Using LDA in GPAW, we calculate the bulk modulus of 12 crystals of space group P-6m2 one after another until one reaches 45.2 GPa within 3.0 GPa.

Earlier calculations report the volume per atom of all candidates, and the table below summarises these values.

```
candidate  volume per atom (Å³)
WMoTe4                    23.81
BaNaAs                    29.10
SrLiAs                    22.69
BAs                       17.62
WMoS4                     16.99
Y4As2S3                   23.86
BaLiAs                    25.50
WMoSe2S2                  18.14
Al3Rh                     14.86
CaLiAs                    20.19
MoTeSe                    21.45
HfTiN2                    10.17
```

Among crystals of space group P-6m2, a larger volume per atom mostly goes with a lower bulk modulus in earlier results. We use this trend to choose the next candidate.

A first calculation for CaLiAs gives 49.4 GPa.

The value exceeds the target, and we choose MoTeSe, whose volume per atom is larger at 21.45 Å³. It gives 51.4 GPa.

Contrary to the rule of thumb, MoTeSe lands further from the target, which shows that volume per atom is not all that counts. The search goes on. Being above the target, this points to a crystal with a larger volume per atom, and SrLiAs, at 22.69 Å³, yields 45.1 GPa.

This crystal is the one sought, and the search ends.